I want to know at which pressure the lattice parameter c of ZrTi2MoN4 (R3m) comes to 30.18 Å, within 0.01 Å. To find out, I run PBE calculations in CP2K 2026.2. For this question, I am limited to 0, 1.5, 3 and 4.5 GPa.

The first run, at 0 GPa, gives 30.23 Å.

My result is too high at this point. Since pressure usually shortens the lattice parameters, the next setting should be 1.5 GPa. It gives 30.18 Å.

That is close enough to the target of 30.18 Å, and I stop after two runs.